Finding the pressure that gives KI (rock salt) the wanted change in volume per atom

The question for this entry: at which pressure does the change in volume per atom of KI (rock salt) reach −22.134 %, within 0.700 %? We answer it with SCAN calculations in VASP. The setup allows runs at 2, 4, 6 and 8 GPa and at nothing in between.

Starting point: 2 GPa, which gives −10.716 %. Because the first run already used an extreme setting and its value was too high, the search can only move in one direction. We tried 6 GPa next, which gives −21.951 %. That is close enough to −22.134 % to count, so the search ends after two runs.